The task is to find the pressure that brings the mean nearest-neighbour distance of LiZnP (half-Heusler) to 2.39 Å, within 0.01 Å. Each run is a calculation with PBEsol in Quantum ESPRESSO 7.5. Only the settings 0, 3, 6 and 12 GPa can be computed. Values between them are not available.

The first run, at 3 GPa, gives 2.42 Å. So far the result is too high. It is known that pressure usually brings the atoms closer together. The search therefore moves to 12 GPa. The value there is 2.35 Å.

On a linear estimate, the target lies at about 6.9 GPa. The nearest setting we can use is 6 GPa. There the value is 2.39 Å. The result is close enough to 2.39 Å. The search is complete after three runs.